The task is to find the strain along the line at right angles to a shortest lattice vector under uniaxial stress that brings the minimum direct gap of ScSb3Te4Se2 (single layer) to 0.84 eV, within 0.01 eV, with PBE calculations in VASP. Calculations are available only at 0, +1.2, +2.4 and +4.8 %.

The first run, at +4.8 %, gives 0.81 eV.
The first run, at the extreme end of the available settings, gives a value below the target, so only the settings on one side remain. The next is +1.2 %, which gives 0.93 eV.
The results at +1.2 % and +4.8 % bracket the target. A run at +2.4 %, between the two, gives 0.88 eV.
The search ends without a match. The settings +2.4 % and +4.8 % are neighbours whose results bracket the target of 0.84 eV, though both miss the tolerance. The closest result is that of +4.8 %, at 0.81 eV, and a linear estimate puts the target at about +3.8 %.